This section looks for an ionisation energy of 6.081 eV among 13 films that contain nitrogen, with a tolerance of 0.100 eV. Calculations use SCAN in VASP 6.6.1 and are done one by one. The geometries used here come from a prior PBE relaxation. The table below lists the band gap of each candidate from earlier calculations.

```
candidate	crystal structure	film	band gap (eV)
MgAl2N2(11-20)	R-3m	9.1 Å	1.0
InN(11-20)	–	7 Å, In at the surface	0.7
BN(11-20)	wurtzite	7.7 Å	4.5
Sc3AlN4(11-20)	R-3m	4.7 Å	0.3
Sc3InN4(010)	P2_1/m	8.1 Å	0.9
La2YSc3In3N9(010)	–	7 Å, La at the surface	1.6
CsCSN(100)	–	8 Å, S at the surface	4.6
In2PN(11-20)	P3m1	9.7 Å	0.4
YScInN3(010)	–	7 Å, Y at the surface	1.6
YN(110)	rock salt	3.5 Å	1.0
ZnCdBrN(11-20)	R3m	5.2 Å	0.9
AlGaPN(11-20)	P3m1	7.0 Å	1.8
AlB2N3(100)	I-4m2	8.2 Å	1.9
```

For films that contain nitrogen, a larger band gap mostly goes with a higher ionisation energy. The choice of candidate follows this.

A first calculation on ZnCdBrN(11-20) gives 5.170 eV.

This is too low. A crystal with a larger band gap is next: AlGaPN(11-20), with 1.8 eV. It gives 5.470 eV.

To bring the value up, a crystal with a larger band gap is chosen. This is AlB2N3(100) (1.9 eV), which gives 5.672 eV.

Too low. Next is BN(11-20), whose band gap is larger at 4.5 eV. The result is 6.913 eV.

Result: none found. The search rule and the data collected place the band gap of the wanted crystal between 1.9 eV and 4.5 eV. Every candidate not yet tried lies outside this range. The closest value was AlB2N3(100)'s, at 5.672 eV.